The question is at which biaxial strain in the (010) plane the density of states near the Fermi level of Co2Ir (Immm) reaches 1.45 states/eV per atom, within 0.01 states/eV per atom. We answer it with PBE calculations in GPAW 26.7.0. Any run has to use one of 0, +1.5, +3 and +4.5 %. Settings in between are not available.

The first calculation is at 0 %, and it gives 1.42 states/eV per atom.

The first run used a setting at the end of the range. Its result was too low. Only settings on one side remain. The next run uses +3 %. It gives 1.48 states/eV per atom.

The linear estimate from the last two runs is about +1.5 %. The nearest setting we can use is +1.5 %: 1.45 states/eV per atom.

This is close enough to 1.45 states/eV per atom, within the tolerance. The search ends after three runs.